Shear strain between [001] and [110] as a handle on the mean nearest-neighbour distance of SnO2 (rutile)

So, for SnO2 (rutile), we're looking for the shear strain between [001] and [110] where the mean nearest-neighbour distance comes out at 2.0659 Å, within 0.0005 Å. Each run is a PBEsol calculation in VASP. Before guessing, remember that the setting can only be 0, +1.5, +3 and +4.5 %, because those are the runs we are able to do.

Our first run is at 0 %, and it returns 2.0673 Å. Look at where we started: an end of the range, and the value was already too high. Only one direction is left, so we go to +3 %, which gives 2.0618 Å. Now we've bracketed it somewhere between 0 % and +3 %. The next run is at +1.5 %, between the two, and gives 2.0659 Å. That is within the tolerance, so we stop.